# Share of Te replaced by Se as a route to a target mean nearest-neighbour distance in FeTe2 (Pnnm)

For FeTe2 (Pnnm), we seek the share of Te replaced by Se at which the mean nearest-neighbour distance comes to 2.39 Å within 0.01 Å, using r2SCAN calculations in VASP. Calculations are available only at 0, 25, 50, 75 and 100 %, so the answer must be chosen from these settings.

At 0 %, the starting point, the result is 2.55 Å.

The value from the first run, made at a limiting setting, exceeds the target. The search therefore continues on the only side left, where 25 % gives 2.49 Å.

A straight line through the two latest results gives about 67 % for the target. The nearest available setting, 75 %, yields 2.39 Å.

This meets the target of 2.39 Å within the tolerance, and no further runs are needed.